Finding a crystal with the right transverse speed of sound among crystals of space group I-4m2

Among 10 crystals of space group I-4m2, we are looking for one with a transverse speed of sound of 2.42 km/s, within 0.06 km/s. We compute the transverse speed of sound for one crystal after another, using PET-OMat-S in UPET.

The table below lists the volume per atom for each candidate, taken from earlier calculations.

```
candidate	volume per atom (Å³)
CoNiCuMo	12.0
In5As2N3	20.8
ZrNiRuSi2	14.7
LaMnRuSi2	17.6
Mg3SeS2	24.3
Hf2SiGeO8	11.4
CdNi4HgO8	11.7
Mg2HgTe3	35.3
Mg5Se3S2	25.4
AlGa2P2N	17.5
```

To choose the next candidate, we lean on earlier results for crystals of space group I-4m2, which show that those with a larger volume per atom mostly have a lower transverse speed of sound. Starting with Mg2HgTe3, the transverse speed of sound is 1.53 km/s. With the value below the target, Mg5Se3S2 is tried next for its smaller volume per atom of 25.4 Å³. The result is 2.45 km/s. So this crystal is the one we wanted, and we are done.